## Share of In replaced by B required for a target lattice parameter a in InN (wurtzite)

For InN (wurtzite), runs with PBEsol in Quantum ESPRESSO were used to locate the share of In replaced by B that gives a lattice parameter a of 3.497 Å ± 0.050 Å. The search is restricted to the computed settings, namely 0, 33.3, 66.7, 83.3 and 100 %.

The search begins at 83.3 %, where the result is 2.722 Å. Being too low, the result calls for a second run. With no direction known from one run, 33.3 % is chosen, giving 3.224 Å. On a straight line through the last two results, the target lies at approximately 6 %. At 0 %, the closest available setting, the value is 3.531 Å. The result is close enough to 3.497 Å, so no further runs are needed. The search took three runs.